Using PET-MAD-S 1.6 in UPET 0.3.1, I look for the biaxial strain in the (001) plane at which InAlN2 (Pmn2_1) reaches a volume per atom of 13.06 Å³, within 0.04 Å³. Runs are available at -3, -1.5, 0, +1.5 and +3 % and at no other settings.

At +1.5 %, the result is 12.95 Å³. My current result is too low, and stretching a crystal usually gives it more volume. I therefore chose +3 % and obtained 13.16 Å³. I found no setting that works. The target of 13.06 Å³ lies between the results for +1.5 % and +3 %, which are neighbours in the list, yet both miss the tolerance. Closest: +3 %, with 13.16 Å³. Linear interpolation puts the target near +2.3 %.